The band gap of CuBiSeO (P4/nmm) should come to 0.325 eV, give or take 0.010 eV. We vary the pressure and compute the band gap with LDA in CP2K 2026.2. Calculations exist for 0, 2.5, 5, 7.5 and 10 GPa and for no other settings.

At 10 GPa, the first run gives 0.368 eV. The first run used an end setting and gave a value that was too high. Only settings on one side remain. The next is 7.5 GPa, which gives 0.328 eV. The value is close enough. The search ends after two runs.